## Locating a required maximum zone-centre phonon frequency without LO shift among crystals of three elements

Among 14 crystals of three elements, a crystal with a maximum zone-centre phonon frequency without LO shift of 526.43 cm⁻¹, within 20.00 cm⁻¹, is sought. Candidates are calculated one after another with PBE, using the unnamed plane-wave code.

The following table gives, for each candidate, the volume per atom taken from earlier calculations.

| candidate | structure | volume per atom (Å³) |
|---|---|---|
| GaInS2 | P4/mmm | 20.9 |
| GaIn2Sb3 | Cm | 34.3 |
| Ta3SiGe4 | P-43m | 24.6 |
| ScAlO3 | I4/mcm | 9.6 |
| Mg4As2O9 | P-3c1 | 10.2 |
| Zr4AlN3 | P6_3/mmc | 14.3 |
| TiWN2 | R-3m | 9.9 |
| Nb3CN2 | P-6m2 | 11.1 |
| HfW3O8 | P2/m | 11.8 |
| Ta2InMo | Heusler | 18.2 |
| NaNdS2 | R-3m | 24.5 |
| FeHgPt2 | P4/mmm | 16.1 |
| Zn2SeS | P-4m2 | 21.8 |
| Sc3Ga2N5 | C2/m | 10.9 |

For crystals of three elements, the maximum zone-centre phonon frequency without LO shift is mostly lower where the volume per atom is larger, according to earlier results. This relation informs the selection. The first crystal taken up is GaInS2, and its maximum zone-centre phonon frequency without LO shift is found to be 230.97 cm⁻¹. The result lies below the target. Moving to a smaller volume per atom, the next candidate is HfW3O8 (11.8 Å³), which gives 728.70 cm⁻¹. On a linear estimate from the last two results, the target corresponds to a volume per atom of about 15.5 Å³. The nearest remaining candidate is FeHgPt2, with 16.1 Å³. It gives 244.13 cm⁻¹. From the last two results, a straight line gives a volume per atom of about 13.6 Å³ as the estimate for the target. The candidate closest to it among those remaining is Zr4AlN3 (14.3 Å³), for which the calculation gives 517.17 cm⁻¹. With this result inside the tolerance, the search identifies this crystal as the one sought.